The aim here is to find the pressure at which the lattice parameter a of AlPt (P2_13) reaches 4.8195 Å, within 0.0030 Å. Calculations with r2SCAN in VASP 6.6.1 provide the answer. Runs are available at 0, 2, 4 and 8 GPa and at no other settings.

Starting at 2 GPa, the calculation returns 4.8622 Å.

So far the result is too high. Physics offers a guide here: pressure usually shortens the lattice parameters. Following that hint, the next run uses 4 GPa and yields 4.8474 Å.

A straight line through the last two runs reaches the target at about 7.8 GPa. The nearest available setting is 8 GPa, which gives 4.8197 Å.

This result is close enough to the target of 4.8195 Å, and the search stops.